Screening the band gap of crystals that contain magnesium

To find a crystal with a band gap of 3.37 eV within 0.20 eV among 13 crystals that contain magnesium, candidates are calculated one after another with PBE0 in VASP. Structural relaxation preceded these calculations and used PBEsol.

The search can draw on the mean atomic mass, which is known for every candidate:

```
candidate      structure  mean atomic mass (u)
Mg2SnO4           spinel                 33.05
Mg2Si       antifluorite                 25.56
MgS          zinc blende                 28.18
MgSiAs2            I-42d                 50.56
MgHg4Se5           I-4m2                122.15
MgCd2SeS2           P3m1                 65.37
Na2MgS2            P-4m2                 26.88
MgZn4CdO6             R3                 41.19
MgH2              rutile                  8.77
MgGaInSnN4            Pm                 47.95
Mg2SeS            P4/mmm                 39.91
Mg2SiSnN4            I-4                 31.43
MgZn4HgO6             Cm                 48.53
```

Earlier results for crystals that contain magnesium show that those with a higher mean atomic mass mostly have a smaller band gap, and this guides the choice of candidates.

The first candidate is Mg2SeS, with a band gap of 3.81 eV. With the result above the target, the search moves to a higher mean atomic mass and takes MgGaInSnN4 (47.95 u), which gives 2.41 eV. The last two results, taken along a straight line, suggest a mean atomic mass of roughly 42.44 u. Among the candidates left, MgZn4CdO6 with 41.19 u is the closest match and gives 3.27 eV. The search therefore ends here, with this crystal as the one sought.